### Crystals of space group P2/m: screening by band gap

The band gap of 12 crystals of space group P2/m is calculated one by one with HSE06@PBE in GPAW until one comes to 1.4 eV within 0.2 eV. Structures used here come from an earlier relaxation with PBEsol. The mean atomic mass is already known for each candidate:

| candidate | mean atomic mass (u) |
|---|---|
| TaNbS5 | 62.02 |
| NaLi2F3 | 15.64 |
| NaLaMg4Bi4 | 109.50 |
| BaSrP4O12 | 30.05 |
| RbY2AgF8 | 43.59 |
| NaMgHI2 | 60.42 |
| LiAgH2F4 | 24.10 |
| NaMgHCl2 | 23.84 |
| TaNbSe5 | 95.53 |
| Si5Ge | 35.51 |
| Mg4ZnSnO6 | 31.44 |
| NaMgHBr2 | 41.62 |

The candidates are crystals of space group P2/m. Earlier results for crystals of space group P2/m indicate that a higher mean atomic mass mostly comes with a smaller band gap, and this guides which candidate is tried.

The search begins with TaNbSe5, whose band gap comes out at 0.7 eV.

The next candidate, TaNbS5, has a lower mean atomic mass of 62.02 u and gives 1.3 eV.

This crystal is the one sought, and the search ends after two runs.